**Finding the biaxial strain in the (0001) plane at which ZnO (wurtzite) reaches a target in-plane stress**

We look for the biaxial strain in the (0001) plane at which ZnO (wurtzite) has an in-plane stress of −1.8 GPa. A difference of 0.2 GPa is allowed. The runs use Tersoff in LAMMPS 22 Jul 2025. We can only run the calculation at -1, -0.5, +0.5 and +1 %. No other settings are available.

The first run, at +0.5 %, gives 1.1 GPa. From physics we know that more stretching needs more tensile stress. The current value is too high, so we move to −1 %. The result is −2.3 GPa. The target lies between the results at −1 % and +0.5 %. So we try −0.5 %, which lies between them. It gives −1.1 GPa. There is no setting between −1 % and −0.5 %. The target, −1.8 GPa, falls between their results, but neither is close enough. The best we can do is −1 %, which gives −2.3 GPa. If the value changed linearly between the two, it would reach the target at about −0.79 %.